# A worked example: biaxial strain in the (11-20) plane and the mean nearest-neighbour distance of MgAl2C2 (P-3m1)

For MgAl2C2 (P-3m1), we look for the biaxial strain in the (11-20) plane that gives a mean nearest-neighbour distance of 2.0939 Å (within 0.0020 Å). Calculations with PBEsol in ABINIT will tell us. Runs are possible at -2.4, -1.6, -0.8 and 0 %, and at no other setting.

Run one, at 0 %, gives 2.1043 Å.

So far the value is too high. Since stretching a crystal usually moves its atoms apart, the search moves to -1.6 %. That run gives 2.0817 Å.

A linear estimate from the last two runs puts the target near -0.74 %. We take the closest setting we have, -0.8 %. The result is 2.0930 Å.

That meets the tolerance. No further runs are needed.